Calculations with PBE in GPAW, one candidate at a time, should find which of 16 crystals that contain copper has a Fermi velocity of 7.96 ×10⁵ m/s within 0.30 ×10⁵ m/s.

The following table collects the mean nearest-neighbour distance of the candidates, as earlier calculations give it.

| candidate | mean nearest-neighbour distance (Å) |
|---|---|
| CuTe (rock salt) | 2.744 |
| CuRh3 (P-6m2) | 2.673 |
| Al2CuRh (Heusler) | 2.604 |
| CuRh (Cmmm) | 2.590 |
| Cu3Ge (Cu3Au type) | 2.639 |
| Cu3Ir (I4/mmm) | 2.613 |
| CoCu3 (Fm-3m) | 2.488 |
| AlCuAu2 (I-4m2) | 2.731 |
| CoCu2Ru (Heusler) | 2.531 |
| CoNiCu2 (Pmm2) | 2.489 |
| Fe2NiCu (P3m1) | 2.510 |
| Cu2NF (P-4m2) | 1.964 |
| CuAgIrMo (P3m1) | 2.695 |
| AlCuAg2 (I-4m2) | 2.773 |
| InNiCuAg (F-43m) | 2.718 |
| CuClF (half-Heusler) | 2.441 |

Earlier results for crystals that contain copper guide the search. In these crystals, the Fermi velocity is mostly higher when the mean nearest-neighbour distance is larger.

The first candidate, CuAgIrMo, gives 5.66 ×10⁵ m/s.

The result lies below the target. We therefore turn to AlCuAg2, whose mean nearest-neighbour distance of 2.773 Å is larger, and obtain 10.08 ×10⁵ m/s.

A linear estimate gives a mean nearest-neighbour distance of about 2.736 Å. AlCuAu2 comes nearest among the remaining candidates, with 2.731 Å, and its result is 9.36 ×10⁵ m/s.

This is too high, so the next candidate has a smaller mean nearest-neighbour distance: InNiCuAg, with 2.718 Å. It gives 7.99 ×10⁵ m/s.

The crystal thus fulfils the condition, and the search ends after four runs.